At which biaxial strain in the (0001) plane does the density of Cs2ZrZn3F12 (R-3m) reach 4.15 g/cm³, within 0.01 g/cm³? We answer this with r2SCAN calculations in VASP. Runs are possible only at 0, +1.2, +2.4 and +3.6 %.

The first run, at +3.6 %, gives 4.07 g/cm³.
The current result is too low. It is known that stretching a crystal usually lowers its density. This points to +1.2 %, which gives 4.19 g/cm³.
From a straight line through the last two points, the target lies at about +2.0 %. The run at +2.4 % gives 4.13 g/cm³.
Between +1.2 % and +2.4 % there is no further setting to try. Their results enclose 4.15 g/cm³, yet neither is within the tolerance. The closer one is +2.4 %, at 4.13 g/cm³. A linear estimate places the target near +2.0 %.